Here we search 13 crystals of four elements for a minimum direct gap of 2.442 eV, allowing 0.100 eV either way. Every calculation is a PBE run in Quantum ESPRESSO, made for one candidate before moving on. From earlier calculations, the mean nearest-neighbour distance of each candidate is already known, as listed below.

```
candidate             mean nearest-neighbour distance (Å)
Ti2NiPtSn2 (R3m)                                     2.59
TlBiTeSe (C2/m)                                      3.12
Cs2BiAsO4 (C2)                                       2.22
LuYAl2O6 (Fm-3m)                                     2.00
Ba4Hf5PbO15 (P4/mmm)                                 2.26
TaInPb2O6 (P4/mmm)                                   2.17
Al2In4As3P3 (P3m1)                                   2.52
BaMgC2O6 (R-3m)                                      1.54
Na2TaNbO6 (Fm-3m)                                    2.15
Ba7CaSn8O24 (Pm-3m)                                  2.25
LuYGa2O6 (P4/mmm)                                    2.06
ScGaBi2O6 (R3)                                       2.07
NaZr2BiO6 (P4mm)                                     2.12
```

We are guided by earlier results for crystals of four elements: within this group, a larger mean nearest-neighbour distance mostly goes with a smaller minimum direct gap.

Take Ba7CaSn8O24 first. Its calculated minimum direct gap is 0.536 eV.

To bring the value up, we move to BaMgC2O6, whose mean nearest-neighbour distance of 1.54 Å is smaller. Its result is 4.195 eV.

The straight line through the last pair of results reaches the target at a mean nearest-neighbour distance of about 1.88 Å. We therefore take LuYAl2O6, whose mean nearest-neighbour distance is 2.00 Å, and find 3.035 eV.

That is too high, so we turn to a crystal with a larger mean nearest-neighbour distance: TaInPb2O6, whose mean nearest-neighbour distance is 2.17 Å. It gives 2.445 eV.

This is the crystal we were looking for, so the search ends here.